Using PET-OMAD-S in UPET, we calculate the estimated Vickers hardness of one candidate after another from 13 crystals of four elements until one comes within 0.3 GPa of 11.3 GPa. Previous calculations provide the bulk modulus of each candidate, and the table below gathers them together.

\begin{tabular}{lr}
\hline
candidate & bulk modulus (GPa) \\
\hline
AlGa2In2N5 (C222) & 160.99 \\
Al3InSb3As (Pm) & 49.88 \\
AlIn5As3P3 (Pm) & 61.18 \\
GaBSbP (P3m1) & 87.11 \\
AlIn2Sb2P (P3m1) & 50.16 \\
AlGa2InSb4 (Pmm2) & 46.62 \\
In3BAs2P2 (Pmm2) & 68.85 \\
AlGa3In2N6 (Cm) & 162.80 \\
Ga2In3As3P2 (R3m) & 60.88 \\
Al2GaSbAs2 (Cm) & 59.34 \\
Al5Ga3As4P4 (Cm) & 66.39 \\
Al2Ga2PN3 (Pm) & 143.18 \\
GaB2PN2 (P3m1) & 202.92 \\
\hline
\end{tabular}

For crystals of four elements, previous results indicate that the estimated Vickers hardness is mostly higher where the bulk modulus is higher. The search makes use of this when choosing the next crystal. The first candidate is AlIn5As3P3, whose estimated Vickers hardness comes out as 4.4 GPa. That is too low, so the next candidate is a crystal with a higher bulk modulus: Al2Ga2PN3, whose bulk modulus is 143.18 GPa. It gives 9.5 GPa. The last two results, taken on a straight line, point to a bulk modulus of about 172.12 GPa. We therefore take AlGa3In2N6, whose bulk modulus of 162.80 GPa is nearest, and obtain 12.1 GPa. Assuming a straight line through the last two results gives an estimated bulk modulus of 156.76 GPa. Of the candidates still open, AlGa2In2N5, with 160.99 GPa, is closest. It gives 11.3 GPa. This crystal meets the requirement, and the search is complete.